## Finding the strain along [0001] under uniaxial stress at which Si3Ge3N8 (R-3m) reached the mean nearest-neighbour distance we wanted

What we set out to find was the strain along [0001] under uniaxial stress that brought the mean nearest-neighbour distance of Si3Ge3N8 (R-3m) to 1.8786 Å within 0.0010 Å, using PBEsol calculations in VASP. Only the settings -2.4, -1.2, 0, +1.2 and +2.4 % are admissible for the calculations.

Our first try was at 0 %, which came out at 1.8841 Å. Since stretching a crystal usually moves its atoms apart, and our value was too high, we went to -1.2 % next. It came out at 1.8780 Å. That fell inside the tolerance, and we were done after two runs. Between the runs, an interpolation put exactly 1.8786 Å at roughly -1.08 %.